The task is to find, among 11 crystals of space group P-3m1, a crystal whose transverse speed of sound is 2.09 km/s, with a tolerance of 0.08 km/s. Each candidate is calculated in turn using PBEsol in GPAW 26.7.0. Each candidate's mean nearest-neighbour distance, known from earlier work of this kind, is given in the table that follows.

```json
[
  {"candidate": "Sn3SeS2", "mean nearest-neighbour distance (Å)": 2.89},
  {"candidate": "CaCd2P2", "mean nearest-neighbour distance (Å)": 2.67},
  {"candidate": "LiIrS2", "mean nearest-neighbour distance (Å)": 2.45},
  {"candidate": "Zr2HfN3", "mean nearest-neighbour distance (Å)": 2.25},
  {"candidate": "SnPb2S3", "mean nearest-neighbour distance (Å)": 2.91},
  {"candidate": "Ta2Mo", "mean nearest-neighbour distance (Å)": 2.75},
  {"candidate": "Cd2SnS3", "mean nearest-neighbour distance (Å)": 2.73},
  {"candidate": "NaIrS2", "mean nearest-neighbour distance (Å)": 2.51},
  {"candidate": "Al2InF9", "mean nearest-neighbour distance (Å)": 1.84},
  {"candidate": "KIrS2", "mean nearest-neighbour distance (Å)": 2.58},
  {"candidate": "CaMg2Bi2", "mean nearest-neighbour distance (Å)": 2.99}
]
```

The choice is guided by earlier results for crystals of space group P-3m1, in which those with a larger mean nearest-neighbour distance mostly have a lower transverse speed of sound. For the first candidate, Cd2SnS3, the transverse speed of sound comes out at 2.33 km/s. The result is above the target. We therefore move to a larger mean nearest-neighbour distance and take Sn3SeS2 (2.89 Å), which gives 2.42 km/s. Contrary to the rule of thumb, Sn3SeS2 takes us further from the target. Clearly mean nearest-neighbour distance is not the only factor, and we continue. Since the value exceeds the target, the next candidate should have a larger mean nearest-neighbour distance. This is CaMg2Bi2, at 2.99 Å, which yields 2.05 km/s. The result fits the target, so this is the crystal in question. In all, three runs were made.